Problem: at which strain along [010] under uniaxial stress does the volume per atom of GaIn3Sb4 (Amm2) reach 35.426 Å³, to within 0.020 Å³? This is answered by calculations with SevenNet-l3i5 in SevenNet 0.13.0. Restrict the search to 0, +1.2, +2.4 and +3.6 %, since these are the only settings at which runs can be carried out.

At 0 % the result is 35.007 Å³.

The current result is too low. Given that stretching a crystal usually gives it more volume, +2.4 % is the sensible next choice, and it yields 35.290 Å³.

A straight line through the two latest results meets the target near +3.6 %, so the next run is at +3.6 %: 35.421 Å³.

That lies within the tolerance, and the search is complete after three runs.